The aim is to determine the share of S replaced by Te for which GeSn3Se4S4 (single layer) attains a lattice parameter a of 7.39 Å, within a tolerance of 0.02 Å. The calculations are carried out in CP2K with LDA. Calculations are available only at the following settings: 0, 25, 50, 75 and 100 %.

The search begins at 100 %, where the result is 7.65 Å. At the extreme setting used first, the value was too high. This leaves only the settings on one side to be tried. The run at 50 % gives 7.43 Å.

The last step moved the value in the right direction but not far enough, so the next run is made further on, at 0 %. It gives 7.28 Å. From the last two runs, a linear estimate puts the target at about 37 %. Of the settings available, 25 % lies closest, and there the result is 7.38 Å. This value meets the target of 7.39 Å within the tolerance, which concludes the search.